The task is to find the biaxial strain in the (001) plane at which FeCoNiPt (Pmmm) has a Fermi velocity of 3.514 ×10⁵ m/s, within 0.008 ×10⁵ m/s. I use PBE calculations in VASP for it. I can run the calculations at -0.75, 0, +0.75 and +1.5 % and at no other settings.

I start at 0 % and get 3.491 ×10⁵ m/s. That falls short of the target, but one run alone does not show which way to go. At +1.5 % I get 3.361 ×10⁵ m/s. That moves away from the target, so I turn around and run -0.75 %. It gives 3.533 ×10⁵ m/s. Although 3.514 ×10⁵ m/s falls between the results for the neighbouring settings -0.75 % and 0 %, neither of them comes within the tolerance, so the search ends without a match. Of the two, -0.75 % comes closest with 3.533 ×10⁵ m/s, and interpolating linearly between them puts the target near -0.41 %.